Among 10 crystals that contain zinc, the task is to find one with a band gap of 1.901 eV, within 0.090 eV. The band gap is calculated with LDA in SIESTA 5.4.2, one candidate at a time. Previous calculations provide the formation energy for all candidates, summarised here.

| candidate | structure | formation energy (eV/atom) |
|---|---|---|
| NaZnHCl2 | Pmmm | -1.1791 |
| Mg2Zn3CdTe2Se4 | Cm | -0.6670 |
| ZnSn3O4 | R3m | -1.3705 |
| Mg2ZnC3N6 | C2/m | -0.6806 |
| MgZn3Se2S2 | Amm2 | -0.9212 |
| ZnPb5Se2S4 | Amm2 | -0.4909 |
| NaZnCO3F | P-6m2 | -2.0795 |
| ZnPbSeS | P3m1 | -0.4420 |
| MgZn5Te5S | P3m1 | -0.4059 |
| ZnAg2GeSe2S2 | Fmm2 | -0.2933 |

Earlier results for crystals that contain zinc show that those with a higher formation energy mostly have a smaller band gap. This guides the choice of candidates.

Starting with MgZn5Te5S, the calculated band gap is 0.712 eV.

Since the value is too low, the next choice is NaZnHCl2, with a lower formation energy of -1.1791 eV/atom. The result is 2.112 eV.

A straight line through the last two results puts the target at a formation energy of about -1.0626 eV/atom. Of the candidates left, MgZn3Se2S2 comes nearest, at -0.9212 eV/atom, and it gives 1.864 eV.

That value is close enough to 1.901 eV, so this crystal is the one sought, found after three runs.